At what biaxial strain in the (100) plane does the minimum direct gap of SiGe3O8 (P2/m) come to 4.064 eV within 0.030 eV? I determined this with HSE06@PBE calculations in GPAW. Before these calculations I relaxed the structures with r2SCAN. The available runs cover -1, 0, +1 and +2 % and nothing in between.

The run at 0 % comes out at 4.243 eV. The value is too high. With a single run I cannot tell the direction, so I make a second run at −1 %, which gives 4.444 eV. A straight line through the last two runs reaches the target at about +0.9 %. The nearest setting available is +1 %, which gives 4.054 eV. This lies close enough to the target of 4.064 eV, and I stopped after three runs.